In this exercise, we search 9 crystals that contain tin for one with a minimum direct gap of 5.1 eV, to within 0.1 eV. Each candidate is calculated separately with G0W0@PBEsol in VASP 6.6.1. Before these calculations, all structures were relaxed with LDA.

The table below lists the mean atomic mass of each candidate, which is already known.

| candidate | mean atomic mass (u) |
|---|---|
| HfPtSn (half-Heusler) | 164.1 |
| Hf3SnO8 (P-4m2) | 65.2 |
| GeSnO3 (Amm2) | 47.9 |
| Sr2TiSnO6 (P4mm) | 43.8 |
| Si2Ge3Sn (Imm2) | 65.5 |
| MgZnSn2O6 (R3) | 42.3 |
| MgSnO3 (R-3) | 38.2 |
| HfPdSn (half-Heusler) | 134.5 |
| SnPbO3 (Amm2) | 74.8 |

Earlier results tell us something useful here: among crystals that contain tin, the minimum direct gap is mostly smaller when the mean atomic mass is higher. The choice of candidates follows this trend.

Our first run is for SnPbO3, which gives 4.0 eV. Since we are below the target, we move to a lower mean atomic mass and try MgZnSn2O6, with a mean atomic mass of 42.3 u. This gives 4.2 eV. Too low. Next is MgSnO3, whose mean atomic mass is lower, at 38.2 u. Its result is 5.1 eV. We are within the tolerance now, so the search stops here with this crystal after three runs.